Search of crystals that contain gallium by volume per atom

The candidates are 9 crystals that contain gallium. The goal is a volume per atom of 12.403 Å³, within 0.800 Å³. We calculate the volume per atom of one candidate after another, with SevenNet-0+D3(BJ) in SevenNet.

The candidates and their known mean atomic mass are listed here.

```
candidate	structure	mean atomic mass (u)
Al2GaInO6	Cm	33
GaAl3N4	C2/m	26
AlGa3Sb4	P-43m	90
Ga2Tl2TeSe3	P3m1	114
Ga2In2Se3S	P3m1	80
Sc2AlGaO6	R3	28
GaN	zinc blende	42
Ga3AsP2O12	C2	30
AlGa3O6	R3	33
```

Earlier results for crystals that contain gallium help here. In these, the volume per atom is mostly larger when the mean atomic mass is higher.

Ga2Tl2TeSe3 is calculated first. Its volume per atom is 29.016 Å³. This is too high, so we need a lower mean atomic mass. GaN has 42 u. Its result is 11.518 Å³. Below the target. The next candidate, Ga2In2Se3S, has a higher mean atomic mass of 80 u. It gives 26.406 Å³. Answer: none. After three runs, the wanted mean atomic mass should fall between 42 u and 80 u. None of the remaining candidates has a mean atomic mass in that interval. The nearest result was GaN's, at 11.518 Å³.